At which share of S replaced by O does the band gap of CaS (rock salt) come to 4.811 eV, within 0.200 eV? I answered this with HSE06+D3(BJ) calculations in VASP. I took the crystal structures as relaxed with PBEsol and did not relax them again. The available settings are 0, 25, 50, 75 and 100 %. No runs are possible between or beyond these values.

The first run, at 25 %, gave 3.414 eV. The value is too low, and one run alone does not show the direction. A second run at 50 % gave 3.541 eV.

That moved toward the target without reaching it. I continued to 75 % and got 4.280 eV. The last two runs put the target at about 93 % on a straight line. At 100 %, the nearest available setting, I got 5.316 eV. No setting met the tolerance. The target of 4.811 eV lies between the results for 75 % and 100 %, which are neighbouring settings, but neither result is close enough. The closer of the two is 100 %, at 5.316 eV. A straight line between the two results reaches the target at about 88 %.